Screening crystals of space group P4mm for a specified mean nearest-neighbour distance

Out of 9 crystals of space group P4mm, I looked for one with a mean nearest-neighbour distance of 1.948 Å, within 0.030 Å. Each candidate was calculated in turn using r2SCAN+rVV10 in the unnamed plane-wave code.

The following table lists the known mean atomic mass of each candidate.

```
candidate	mean atomic mass (u)
CdGeSe2	85.7
CaTi2SnO6	35.1
Sr2ZrTiO6	41.0
CdSnSe2	97.3
GeSn3O4	61.6
La2SnPbO2	106.0
CdPbSe2	119.4
ZnGeSe2	74.0
Sr2GeSnF8	43.2
```

In earlier results for crystals of space group P4mm, the mean atomic mass and the mean nearest-neighbour distance mostly rise together, with a higher mean atomic mass going with a larger mean nearest-neighbour distance, and this guided the choice. For the first candidate, Sr2ZrTiO6, the mean nearest-neighbour distance is 2.113 Å. As this is too high, a crystal with a lower mean atomic mass was needed, and CaTi2SnO6, at 35.1 u, gives 1.958 Å. As this falls within the tolerance, this crystal is the one sought, and no further crystals were examined.